Among 12 crystals that contain aluminium, the goal is a formation energy of -0.424 eV/atom, within 0.080 eV/atom. Candidates are calculated individually with PBE using SIESTA.

The table below lists the volume per atom of each candidate, as known from earlier calculations.

```
candidate        structure  volume per atom (Å³)
Sc2AlGaIn2N6            Cm                13.921
AlPt                  R-3m                15.216
Al6P5N                P31m                18.916
YAlAu         half-Heusler                24.014
ScAlIn2O6               R3                11.692
Zn2AlGa2InO8          C2/m                11.251
AlInAsN                R3m                18.160
AlMoC2               P-6m2                11.729
Al2In3Sb3N2           Imm2                24.179
AlGaCO                P3m1                12.507
Al2RhMo             P4/mmm                14.505
AlGaCu2S4              I-4                19.320
```

Among crystals that contain aluminium, the earlier results show a trend: a larger volume per atom mostly comes with a higher formation energy. This tells us where to look. Starting with Sc2AlGaIn2N6, the calculated formation energy is -0.994 eV/atom. That falls short, so the next candidate is AlInAsN, with a larger volume per atom of 18.160 Å³. Its result is -0.437 eV/atom. With this result the crystal counts as a match for -0.424 eV/atom, and no further candidates need to be checked.